The task is to identify, among 8 crystals that contain copper, one with a maximum zone-centre phonon frequency without LO shift of 643 cm⁻¹ within 20 cm⁻¹. Calculations with SevenNet-0 in SevenNet 0.13.0 are carried out for one candidate at a time. Earlier calculations provide the volume per atom for every candidate, as set out in the following table.

```
candidate            volume per atom (Å³)
Co3NiCu (R3m)                       11.11
Cu3Ag3Au2Sn4 (P2/m)                 19.27
ScIn2Cu3O6 (C2/m)                   13.88
ZrCuO3 (R-3)                        11.82
CuAuSn8 (C222)                      25.46
Ca2CuWO6 (Fm-3m)                    12.35
Th2Cu (I4/mcm)                      25.57
NiCuRh (I4mm)                       12.43
```

For crystals that contain copper, a larger volume per atom has mostly been accompanied by a lower maximum zone-centre phonon frequency without LO shift in earlier results. This relation is used to direct the search. The search started from Th2Cu, for which the calculated maximum zone-centre phonon frequency without LO shift is 116 cm⁻¹. The result lies below the target. Accordingly, ScIn2Cu3O6 was selected, whose volume per atom of 13.88 Å³ is smaller. Its calculation yielded 656 cm⁻¹. This identifies the crystal sought, and no further candidates need to be examined.